### Searching crystals that contain aluminium for a chosen effective hole mass

This search goes through 14 crystals that contain aluminium to find one whose effective hole mass is 2.068 mₑ, within 0.070 mₑ. Candidates are run one at a time with MS2 in GPAW 26.7.0. Before these calculations, the structures had been relaxed with r2SCAN. The table below lists the band gap of every candidate, as known from earlier calculations.

| candidate | band gap (eV) |
|---|---|
| Ga3AlN4 (Cm) | 2.574 |
| HfAl2PbO6 (P4/mmm) | 2.171 |
| AlAgTe2 (I-42d) | 1.578 |
| Al4AsP3 (Pm) | 2.156 |
| BaHfAl2O6 (P4/mmm) | 2.228 |
| AlGa2As3 (Cc) | 1.391 |
| LuAlGa2Se6 (R3) | 0.706 |
| CaHfAl2O6 (P4/mmm) | 2.368 |
| AlPO4 (I-4) | 6.277 |
| AlInAg2Te4 (I-4) | 0.908 |
| LuAlGa2O6 (R3) | 3.419 |
| Al2Ga4As5P (P1) | 1.502 |
| AlGaIn2O6 (Cm) | 1.645 |
| LuAlGa2S6 (R3) | 1.518 |

Earlier results for crystals that contain aluminium show that those with a larger band gap mostly have a larger effective hole mass. This guides which candidate to try next. Our first calculation, for CaHfAl2O6, gives an effective hole mass of 0.814 mₑ. The result is below the target. We move to a crystal with a larger band gap, LuAlGa2O6 at 3.419 eV, and obtain 2.052 mₑ. This crystal therefore meets the target of 2.068 mₑ, and the search is complete after two runs.